### Target maximum zone-centre phonon frequency without LO shift of TiZnIr2 (Heusler): scan over biaxial strain in the (111) plane

The task was to find the biaxial strain in the (111) plane at which the maximum zone-centre phonon frequency without LO shift of TiZnIr2 (Heusler) reached 257.4 cm⁻¹, within 2.0 cm⁻¹. This was answered with calculations using PBE in the unnamed plane-wave code. Calculations were possible only at -2.4, -1.6, -0.8 and 0 %, so the search was restricted to these settings.

The first run, at 0 %, gave 237.2 cm⁻¹. The opening run sat at one end of the range of settings, and its result was too low. That left settings on one side only, and the run at -1.6 % that followed gave 254.1 cm⁻¹.

The last step went the right way but not far enough, so the next run was made further on, at -2.4 %. It gave 262.4 cm⁻¹. The search ended without a match. Between -2.4 % and -1.6 %, which are neighbours among the available settings, the result crossed 257.4 cm⁻¹, yet neither value was close enough. Of the two, -1.6 % was closer with 254.1 cm⁻¹. Interpolating linearly gave an estimate of about -1.92 %.